I looked for a crystal among 16 crystals of space group R3m whose maximum zone-centre phonon frequency without LO shift is 264.4 cm⁻¹, allowing 20.0 cm⁻¹ either way, using optB88-vdW in CP2K on one candidate at a time.

Below is the volume per atom of each candidate, taken from earlier calculations.

```
candidate  volume per atom (Å³)
TaS2                      19.74
NbTe2                     28.60
ZnGeN2                    12.10
InSe                      30.85
AlTlSeS                   22.95
MoTe2                     27.24
SnBiSbTe4                 35.42
Al3Ga2As5                 23.77
ReTeS                     21.60
ReSeS                     19.32
MoS2                      18.44
NbSe2                     23.03
GeBiSbTe4                 34.01
WTe2                      27.07
B2PN                       8.91
ZnCdTeSe                  30.02
```

Among crystals of space group R3m, a larger volume per atom has mostly gone with a lower maximum zone-centre phonon frequency without LO shift in earlier results, so I let that guide which candidate to try.

The first run, on Al3Ga2As5, gives 372.7 cm⁻¹. That is too high, so I take a crystal with a larger volume per atom: MoTe2, with 27.24 Å³. It gives 269.9 cm⁻¹. This is the crystal I was looking for.